# Matching a target band gap within crystals that contain aluminium

The study searches 11 crystals that contain aluminium for one with a band gap of 1.36 eV, within 0.10 eV. We compute the band gap for one candidate after another, using rev-vdW-DF2 in Quantum ESPRESSO 7.5. The structures come from a prior relaxation with r2SCAN. We start from the mean atomic mass, which the table gives for each candidate.

| candidate | structure | mean atomic mass (u) |
|---|---|---|
| Al5Ga3N8 | P1 | 28.5 |
| Ta2AlRu3 | P4/mmm | 115.3 |
| AlIn3Sb3N | P3m1 | 93.8 |
| Al5Ga3N8 | Pm | 28.5 |
| Al4In2SbAs3P2 | Cm | 62.2 |
| Al2Ga4As3N3 | P3m1 | 50.0 |
| Al2PN | Pmn2_1 | 24.7 |
| AlMo4SiN2 | P-6m2 | 58.4 |
| Al4As3P | Amm2 | 45.5 |
| AlRu3Mo2 | P4/mmm | 87.0 |
| GaAl3N4 | P-4m2 | 25.8 |

Earlier work on crystals that contain aluminium shows the band gap mostly falling as the mean atomic mass rises, so candidates with a higher mean atomic mass are expected to have a smaller band gap.

We begin with Al5Ga3N8 (P1), which gives 3.33 eV.

Since the value lies above the target, we choose a higher mean atomic mass and calculate Al4In2SbAs3P2 (62.2 u), which gives 0.73 eV.

From a linear estimate, the target lies at a mean atomic mass of about 54.0 u. Among the candidates left, Al2Ga4As3N3 is closest with 50.0 u, giving 0.00 eV.

The result for Al2Ga4As3N3 moves away from the target, against the rule of thumb, so the mean atomic mass is not all that counts. The search goes on. Since the value lies below the target, we choose a lower mean atomic mass and calculate Al4As3P (45.5 u), which gives 1.30 eV.

That matches the target of 1.36 eV, and the search stops after four runs.